The goal is a density of 5.374 g/cm³ for Co2RuSi6 (P-3m1), with a tolerance of 0.004 g/cm³. We vary the strain along [0001] under uniaxial stress and calculate each case with PBEsol in Quantum ESPRESSO. The choice is restricted. Runs are possible at -3, -1.5, 0, +1.5 and +3 %, and not at values in between.

A first calculation at 0 % gives 5.413 g/cm³.

Here the result is too high. Since stretching a crystal usually lowers its density, we can tell where to look rather than guess. The next run uses +1.5 %, and it yields 5.387 g/cm³.

The change helped, yet the target is still ahead. The next run, at +3 %, yields 5.374 g/cm³.

That value is near enough to the target, so we stop after three runs.